Our target is a lattice parameter c of 7.6906 Å for TiTaNbC3 (P3m1), with a tolerance of 0.0200 Å. The quantity to vary is the share of C replaced by P. Calculations are done with PET-OMat-S in UPET. The allowed settings are 0, 3.7, 8.33 and 16.67 %, and no others.

At 8.33 %, the calculation gives 7.7808 Å.

The value exceeds the target. We do not yet know the direction of change, so a second run is made at 0 %. The result is 7.6847 Å.

This is within the tolerance. The search ends here.

The exact target of 7.6906 Å would correspond, by interpolation, to about 0.51 %.